# Finding the volume per atom that gives V (diamond) a target pressure

We want to find the volume per atom at which V (diamond) has a pressure of -5.2 GPa, give or take 0.6 GPa. The runs use r2SCAN in the unnamed plane-wave code. Calculations are possible at 15.795, 16.513, 17.95, 19.385 and 20.103 Å³, and at no other settings.

We start at 16.513 Å³ and get 6.0 GPa. The result so far is too high. Since a smaller volume means a higher pressure, the next run moves to 19.385 Å³, which gives -4.1 GPa. We are getting closer but are not there yet, so we continue to 20.103 Å³ and obtain -5.5 GPa. Since the value is within the tolerance, the workflow stops at this point.